Calculations with r2SCAN in the unnamed code are used to find the thickness of a film with (111) faces at which Cu2O (Pn-3m) attains an ionisation energy of 4.814 eV, to within 0.010 eV. Calculations are available only at the settings 4.9, 7.3, 9.8 and 12.2 Å.

Starting at 12.2 Å, the calculation returns 4.745 eV. The value from the first run, made at the end of the available range, is too low. The search accordingly moves to the settings that remain on one side, beginning with 7.3 Å, which gives 4.849 eV. As 7.3 Å and 12.2 Å give results on either side of the target, the next setting is 9.8 Å. It yields 4.812 eV. The target of 4.814 eV is thereby met within the tolerance, and the search ends after three runs.